The question is which of 13 films with (100) faces has a work function of 5.91 eV, within 0.07 eV. The work function is calculated with PBEsol in VASP, one candidate at a time.

Earlier calculations give the mean nearest-neighbour distance of each candidate, listed in the table below.

| candidate | crystal structure | film | mean nearest-neighbour distance (Å) |
|---|---|---|---|
| HfNiSi2(100) | Pmn2_1 | 7.7 Å | 2.408 |
| Ni2SiGe(100) | P2_1 | 13.8 Å | 2.339 |
| InAg3Bi2(100) | – | 7 Å, Bi at the surface | 2.849 |
| CoPdSi2(100) | P2_1 | 9.2 Å | 2.354 |
| Co2NiPt3(100) | C2/m | 6.5 Å | 2.561 |
| RuB2(100) | Pmmn | 7.1 Å | 1.882 |
| SrSnP(100) | P4/nmm | 10.8 Å | 2.631 |
| KNi2Se2(100) | I4/mmm | 5.8 Å | 2.473 |
| TiGeSb(100) | P4/nmm | 7.4 Å | 2.675 |
| Co3CuPd2(100) | – | 8 Å, Cu at the surface | 2.409 |
| VNi2(100) | Immm | 6.2 Å | 2.388 |
| Ta2W(100) | Fmmm | 8.1 Å | 2.643 |
| MoSiO4(100) | – | 10 Å, O at the surface | 1.819 |

Among films with (100) faces, a larger mean nearest-neighbour distance mostly goes with a smaller work function, according to earlier results. The search uses this trend to pick the next candidate.

1. The first candidate is HfNiSi2(100), with a work function of 4.19 eV.
2. With the result below the target, the search moves to a smaller mean nearest-neighbour distance and takes RuB2(100) (1.882 Å), which gives 4.98 eV.
3. The value is too low, which points to a smaller mean nearest-neighbour distance. The next candidate, MoSiO4(100) at 1.819 Å, gives 5.93 eV.

The search therefore ends here, with this crystal as the one sought.